# The volume per atom of Y3AlGaIn3N8 (Cm) as a function of strain along [001] under uniaxial stress

At what strain along [001] under uniaxial stress is the volume per atom of Y3AlGaIn3N8 (Cm) equal to 12.204 Å³, within 0.010 Å³? We settle this with LDA calculations in VASP 6.6.1. Only the settings -1.2, 0, +1.2 and +2.4 % can actually be computed here.

We start at 0 % and get 12.056 Å³.

So far the result is too low. We know that stretching a crystal usually gives it more volume. That points us to +2.4 %, and this run gives 12.202 Å³. That meets the target, so we stop after two runs.